Zr3N2O3 (Cmcm): choosing the strain along [001] under uniaxial stress to reach a target band gap

Using PBE0@PBE in GPAW 26.7.0, we look for the strain along [001] under uniaxial stress at which the band gap of Zr3N2O3 (Cmcm) equals 5.098 eV to within 0.005 eV. Structural relaxation was done beforehand with PBEsol. Only the settings -1, -0.5, 0, +0.5 and +1 % can be computed, and the search is restricted to these values.

The search begins at 0 %, with a result of 5.072 eV. Since the result is too low and the direction is not yet known, a second run follows at -1 %, giving 5.117 eV. A straight line through the last two runs reaches the target at about -0.58 %. The nearest available setting is -0.5 %, which gives 5.097 eV. That is close enough to the target of 5.098 eV, and the search stops after three runs.